## Finding the pressure at which W3MoS8 (Imm2) reaches a chosen lattice parameter c

The aim here is to find the pressure at which the lattice parameter c of W3MoS8 (Imm2) reaches 5.388 Å, within 0.005 Å. This is done with calculations using rev-vdW-DF2 in VASP 6.6.1. Calculations can only be carried out at the following settings: 0, 2, 4 and 8 GPa.

At 0 GPa, the first calculation gives 5.490 Å. At this stage the value is too high. Since pressure usually shortens the lattice parameters, the search moved to 2 GPa, and the calculation there gave 5.461 Å.

Drawing a straight line through the last two results puts the target at about 7.0 GPa. The closest available setting is 8 GPa, and there the value is 5.386 Å. This meets the target of 5.388 Å within the tolerance, and the search ends.